We seek the thickness of a film with (11-20) faces at which YScInN3 (P3m1) has an electron affinity of 2.894 eV, to within 0.020 eV, and we use PBE in the unnamed code to find it. Our calculations admit no settings other than 5, 6.7, 8.4 and 10.1 Å.

At 10.1 Å, the starting point, the calculation yields 2.691 eV.

An extreme setting starts the search, and its result falls short of the target. This leaves candidates on one side only. Among them, 8.4 Å comes next and gives 2.818 eV.

We continue in the same direction, since the last step does not go far enough, and run at 5 Å. This gives 3.159 eV.

Since the target falls between the values at 5 Å and 8.4 Å, the next run goes to 6.7 Å, which lies between them. We obtain 2.906 eV.

This lies within the tolerance, and the search ends after four runs.